## Searching crystals of space group Cc for a chosen minimum direct gap

We look for a crystal among 10 crystals of space group Cc with a minimum direct gap of 0.675 eV. A deviation of up to 0.070 eV is accepted. Each candidate is calculated separately with VASP 6.6.1 at the PBE level. The formation energy of every candidate is already known from earlier calculations. Here they are.

```
candidate   formation energy (eV/atom)
SiGeSnSe6                       −0.292
GaInTe3                         −0.301
GaSbTe3                         −0.150
AlGa2N3                         −0.771
Au2SiS3                         −0.329
Hf2SiN4                         −1.340
ZrSi2N4                         −1.075
Lu4NbInO10                      −3.069
BiSbTe3                         −0.071
HfAu2S3                         −0.683
```

Among crystals of space group Cc, a higher formation energy mostly goes with a smaller minimum direct gap. This comes from earlier results. It helps us pick the next candidate. We start with AlGa2N3. The result is 2.317 eV. The result is above the target. The next candidate should have a higher formation energy. We take BiSbTe3, whose formation energy is −0.071 eV/atom, and get 0.487 eV. From a linear estimate, the target sits at a formation energy of about −0.143 eV/atom. GaSbTe3 (−0.150 eV/atom) is the closest candidate left. We get 0.649 eV. This crystal meets the target of 0.675 eV within the tolerance. We stop here, after three runs.